For BaSrZr2O6 (Amm2), we look for the biaxial strain in the (001) plane that brings the minimum direct gap to 3.358 eV, within 0.030 eV. Each run uses PBEsol in Quantum ESPRESSO. Here the calculations cover 0, +1.5, +3 and +4.5 % and no other settings.

We begin with 0 %, which gives 3.494 eV.

Starting at an end of the range, we get a value that is too high. That leaves one direction to search in. +1.5 % comes next and gives 3.351 eV. This one lands close enough to 3.358 eV, inside the tolerance, and the search ends.